### A search for a wanted longitudinal speed of sound among crystals of space group Amm2

The task is to find, among 12 crystals of space group Amm2, a crystal with a longitudinal speed of sound of 5.42 km/s. The tolerance is 0.10 km/s. The calculations use MACE-MPA-0 in MACE, one candidate at a time. Earlier calculations give the volume per atom of each candidate. The table lists them.

| candidate | volume per atom (Å³) |
|---|---|
| AlGa3SbAs3 | 25.128 |
| Li2NbVO6 | 13.976 |
| Al3CoNi4Si2 | 11.490 |
| Si12GeSnC10 | 12.121 |
| AlInAs2 | 21.148 |
| ScZr2Ru3P3 | 15.301 |
| ZrHfCo4Si2Ge2 | 14.052 |
| Ta3Nb3Al4 | 17.097 |
| BaNa3Sr2P3 | 26.588 |
| Ca8Bi3PO2 | 26.259 |
| Zr3HfTi2N6 | 11.415 |
| La3Rh3Sn2Sb | 23.282 |

Earlier results for crystals of space group Amm2 help here. In them, volume per atom and longitudinal speed of sound mostly move in opposite directions. The choice of candidate follows from this.

1. Ca8Bi3PO2 is the first candidate. It gives a longitudinal speed of sound of 4.29 km/s.
2. The value is too low. We therefore choose a crystal with a smaller volume per atom. That crystal is AlInAs2, with 21.148 Å³. It gives 4.47 km/s.
3. This is below the target. A smaller volume per atom should help. ScZr2Ru3P3 has a volume per atom of 15.301 Å³, and its result is 6.73 km/s.
4. The last two results define a straight line. That line reaches the target at a volume per atom of about 18.690 Å³. Of the candidates left, Ta3Nb3Al4 is nearest (17.097 Å³). It yields 6.08 km/s.

The closest result of the search was 6.08 km/s, found for Ta3Nb3Al4. By the guiding rule and the values obtained, the wanted volume per atom lies between 17.097 Å³ and 21.148 Å³. None of the untried candidates reaches that range. The search ends at this point.